### Biaxial strain in the (001) plane required for a target volume per atom in Ba4Ti5PbO15 (P4/mmm)

This record addresses the following question: at which biaxial strain in the (001) plane does the volume per atom of Ba4Ti5PbO15 (P4/mmm) reach 12.73 Å³, within 0.02 Å³? The answer is determined by calculations with PET-MAD-S 1.6 in UPET. Calculations are available only at the following settings: 0, +0.75, +1.5 and +2.25 %.

Starting at 0 %, the value obtained is 12.61 Å³. As stretching a crystal usually gives it more volume, and the value obtained so far was too low, the search continued with +0.75 %. The result was 12.74 Å³. The result is close enough to 12.73 Å³, so no further runs are needed. The search took two runs. For reference, interpolation between the runs gives about +0.692 % for exactly 12.73 Å³.